The task is to find the thickness of a film with (11-20) faces at which the mean nearest-neighbour distance of In2CS (R3m) reaches 2.2567 Å, within 0.0007 Å. This is determined by calculations with PET-OMat-S in UPET. Calculations are available only at the following settings: 5.8, 7.7, 9.6 and 11.5 Å.

The search starts at 11.5 Å, with a result of 2.2707 Å. Run 1 was made at an extreme setting. Its result exceeds the target, which leaves the settings on one side as the only candidates. 9.6 Å follows and yields 2.2684 Å.

The last step went in the right direction but not far enough, so the next run is at 7.7 Å. It gives 2.2611 Å. Continuing in the same direction, a run at 5.8 Å gives 2.2570 Å. This meets the target of 2.2567 Å within the tolerance, and the search stops here.